# Finding the share of Ni replaced by Mn that gives TiNi2O4 (spinel) its target net spin moment per atom

This part of the work searches over share of Ni replaced by Mn for TiNi2O4 (spinel) until its net spin moment per atom matches 1.170 μB to within 0.040 μB, using PBEsol calculations in VASP. For now, the set of settings we can run is limited to 0, 25, 50, 75 and 100 %.

Starting from 0 %, we get 0.571 μB. A value that is too low from the very end of the range narrows things down to one side. Our next run therefore used 50 %, and it returned 0.957 μB. A straight line through the last two runs reaches the target at about 78 %. The nearest setting we can use is 75 %, which gives 1.181 μB. This is close enough to the target of 1.170 μB, and we stop after three runs.

All runs from this round are collected below, oldest first.

```
share replaced (%)  net moment per atom (μB)
0                                      0.571
50                                     0.957
75                                     1.181
```